At which biaxial strain in the (0001) plane does the minimum direct gap of ZrHfSeS3 (P3m1) reach 2.036 eV, within 0.005 eV? We answer this with G0W0@PBE calculations in ABINIT. The relaxed structures come from PBE+D3(BJ). The available settings are 0, +1.2, +2.4 and +3.6 %. No other settings can be run.

Starting at 0 % yields 1.980 eV.

The first run used an end setting and gave a value that was too low. Only settings on one side remain. The next is +1.2 %, which gives 2.039 eV.

The target is met at +1.2 %, with 2.039 eV, after two runs.

For exactly 2.036 eV, interpolation gives about +1.14 %.